**SrWO4 (I4_1/a): finding the strain along [110] under uniaxial stress that gives the wanted density**

Our target is a density of 6.296 g/cm³ for SrWO4 (I4_1/a), within 0.008 g/cm³. We vary the strain along [110] under uniaxial stress and calculate each setting with optB88-vdW in SIESTA. At present the workflow accepts just the settings -3, -1.5, 0, +1.5 and +3 %.

The first result is 6.143 g/cm³, at +3 %. The result so far is too low. Since stretching a crystal usually lowers its density, the search moves to +1.5 %, which gives 6.181 g/cm³. Drawing a straight line through the last two results, we expect the target at about -3.0 %. The closest setting we can use is -3 %, which gives 6.293 g/cm³. This is within the tolerance, so the search ends.